Using GPAW with PBE+D3(BJ), I determine at which biaxial strain in the (0001) plane the mean nearest-neighbour distance of Se (P3_121) is 2.4507 Å, to within 0.0008 Å. The protocol allows runs at -2.25, -1.5, -0.75 and 0 % and at no other settings.

My first calculation is at 0 %, with a result of 2.4451 Å. Because the starting setting was already at the edge of the range and its result was too low, the search can only move in one direction. I take -0.75 % and obtain 2.4490 Å. The value moved toward the target without reaching it, so I continue to -1.5 %. It gives 2.4529 Å. Between -1.5 % and -0.75 % there is no further setting to try, and the target of 2.4507 Å falls between their results. Neither is within the tolerance. Closest: -0.75 %, giving 2.4490 Å. Linear estimate for the target: about -1.08 %.

The table below lists all runs described above, in the order in which I made them.

```
strain (%)  mean nearest-neighbour distance (Å)
0                                        2.4451
-0.75                                    2.4490
-1.5                                     2.4529
```